**Candidates for a target minimum optical phonon frequency among crystals of space group P6_3mc**

Question: which of 9 crystals of space group P6_3mc has a minimum optical phonon frequency of 78 cm⁻¹, within 2 cm⁻¹? The minimum optical phonon frequency is calculated with PBE in the unnamed plane-wave code, one candidate at a time.

The candidates and their mean nearest-neighbour distance, taken from earlier calculations:

\begin{tabular}{lr}
\hline
candidate & mean nearest-neighbour distance (Å) \\
\hline
ScGa2N3 & 1.993 \\
MgSe & 2.595 \\
La7Co3 & 2.806 \\
ZrSiC2 & 1.963 \\
AlGa2N3 & 1.935 \\
HfC & 2.161 \\
La4MgS6O & 2.560 \\
HfTiSbP & 2.585 \\
NaSnP & 2.742 \\
\hline
\end{tabular}

The selection uses a trend seen in earlier results for crystals of space group P6_3mc: a larger mean nearest-neighbour distance mostly comes with a lower minimum optical phonon frequency. Starting with HfC gives 70 cm⁻¹. This is too low, so a crystal with a smaller mean nearest-neighbour distance is next: ScGa2N3, with a mean nearest-neighbour distance of 1.993 Å. It gives 53 cm⁻¹. With ScGa2N3, the result moved away from the target instead of toward it. The mean nearest-neighbour distance alone does not decide, and the search is continued. Since the result falls short of the target, the search turns to AlGa2N3, whose mean nearest-neighbour distance is smaller, at 1.935 Å. Its result is 79 cm⁻¹. With a deviation from 78 cm⁻¹ inside the tolerance, this crystal is the one sought.